### Finding the biaxial strain in the (001) plane that gives NiAg4PdSn2 (Pm) a chosen volume per atom

We want the volume per atom of NiAg4PdSn2 (Pm) to come to 16.636 Å³, give or take 0.020 Å³, by changing the biaxial strain in the (001) plane. Each run is a calculation with PBEsol in SIESTA. Only the following settings are available for runs: -2, -1, 0, +1 and +2 %.

The run at +1 % comes first and gives 16.923 Å³. Because stretching a crystal usually gives it more volume, a result that is too high points toward -1 %. Running at -1 %, we obtain 16.674 Å³. We moved in the right direction, but not far enough. The next run, at -2 %, gives 16.577 Å³. No setting meets the target of 16.636 Å³. Its value lies between the results for the neighbouring settings -2 % and -1 %, but both miss the tolerance. The nearer one is -1 %, which gives 16.674 Å³. Interpolating linearly between them, the target would be reached at about -1.4 %.